### A target Debye temperature among crystals of four elements

A Debye temperature of 644.0 K, within 20.0 K, is sought among 10 crystals of four elements. Candidates are calculated one after another with PBE in VASP.

The table lists the candidates with their known mean atomic mass.

```
candidate          mean atomic mass (u)
CuAgHgI4 (P222)                   125.7
LaYAl2O6 (P4/mmm)                  37.8
Ga4SbAs2P (Cm)                     72.7
Mg3HgSeS3 (P3m1)                   56.1
YZnAlPd (F-43m)                    71.9
NaSiGeN3 (Cm)                      27.6
Sc2AlGaN4 (R3m)                    30.3
TiSiN2O (P2_1)                     24.0
Mg2SiSnP4 (I-4)                    39.9
KNbAg2S4 (I-42m)                   59.5
```

Among crystals of four elements, a higher mean atomic mass mostly goes with a lower Debye temperature, according to earlier results. The search made use of this.

The search begins with Ga4SbAs2P, which gives 317.8 K. This lies below the target. A lower mean atomic mass is needed. Sc2AlGaN4 has 30.3 u and gives 774.8 K. A straight line through the last two results puts the target at a mean atomic mass of about 42.4 u. Of the remaining candidates, Mg2SiSnP4 comes nearest, with 39.9 u. It gives 380.8 K. The last two results define a straight line. It reaches the target near a mean atomic mass of 33.5 u. LaYAl2O6, with 37.8 u, is closest. It yields 707.1 K. Of the values computed in four runs, the one for LaYAl2O6 (707.1 K) came closest. By those results and the search rule, the wanted crystal should have a mean atomic mass between 37.8 u and 39.9 u. No untried candidate falls there, so the search ends without a result.